Our goal here is a band gap of 2.26 eV for MgZnSeS (P3m1), within 0.01 eV. We vary the biaxial strain in the (0001) plane and calculate each setting with r2SCAN in GPAW. The runs are limited to 0, +1, +2 and +3 %, and nothing in between.

At 0 %, our first calculation gives 2.32 eV. Starting at an end of the range, we get a value that is too high. That leaves one direction to search in. +1 % comes next and gives 2.29 eV. A straight line through our last two results says about +2.0 %. We pick +2 %, the setting nearest to it, and get 2.26 eV. This one lands close enough to 2.26 eV, inside the tolerance, and the search ends.

The table below lists every run from above, in the order we ran them.

| strain (%) | band gap (eV) |
|---|---|
| 0 | 2.32 |
| 1 | 2.29 |
| 2 | 2.26 |